The aim is to find the strain along [110] under uniaxial stress at which the volume per atom of ZrFe2 (cubic Laves) reaches 14.672 Å³ within 0.006 Å³. Each run uses MACE-MPA-0 in MACE. Only the settings -2.25, -1.5, -0.75 and 0 % are available for calculation.

A first calculation at -2.25 % gives 14.598 Å³. The search has so far given a value that is too low. We used the fact that stretching a crystal usually gives it more volume to choose the next setting. That setting is -0.75 %. The result is 14.672 Å³. This result matches the target of 14.672 Å³ within the tolerance. The search ends here, after two runs.